The lattice parameter a of Li (hcp) is to reach 2.6585 Å, within 0.0200 Å, by a suitable choice of share of Li replaced by Zn. Calculations with PBEsol in VASP find it. The search is restricted to 0, 12.5, 75 and 100 %, since no other settings can be run.

Run 1, at 0 %, gives 3.0514 Å.

Result of the first run: too high, at the end of the range. Hence the search continues on the one remaining side, with 12.5 %, which gives 2.9057 Å.

The last step went the right way but not far enough, so the next run is at 75 %, further on. It gives 2.6978 Å.

The last step pointed the right way but stopped short. At 100 %, further on, the result is 2.6451 Å.

This is within the tolerance, and the search stops here, after four runs.

The runs are listed below in the order in which they were made.

| share replaced (%) | a (Å) |
|---|---|
| 0 | 3.0514 |
| 12.5 | 2.9057 |
| 75 | 2.6978 |
| 100 | 2.6451 |